This memo tracks a search over 12 crystals that contain lead. Target band gap: 1.6 eV, within 0.2 eV. Runs use HSE06@PBE in GPAW 26.7.0, one crystal at a time. Structures were not relaxed in these runs. They had been relaxed earlier with PBE. The table lists the known mean atomic mass of each candidate.

```
candidate          mean atomic mass (u)
MgPbSeS (R3m)                      85.6
MgSnPb4Se6 (P2/m)                 120.5
GePbC2 (P3m1)                      76.0
PbClF (P4/nmm)                     87.2
Pb2TeSe (P3m1)                    155.2
ZnPb5Se2S4 (C2/m)                 115.6
ZrSnPb2O6 (Pmm2)                   72.0
BaZr2PbO6 (Pmm2)                   62.3
CdPb2Te3 (P-3m1)                  151.6
PbSbBrO2 (I4mm)                    88.2
CsSnPbBr5 (Fmmm)                  107.3
CdPbSeS (Cm)                      107.7
```

Guide for the choice: among crystals that contain lead, a higher mean atomic mass has mostly come with a smaller band gap in earlier results.

We start with CdPbSeS. Result: 1.9 eV. Too high, so we look for a higher mean atomic mass. MgSnPb4Se6 has 120.5 u. It gives 0.4 eV. Too low, so we look for a lower mean atomic mass. ZnPb5Se2S4 has 115.6 u. It gives 1.5 eV. The target was 1.6 eV. This crystal meets it, so the search stops.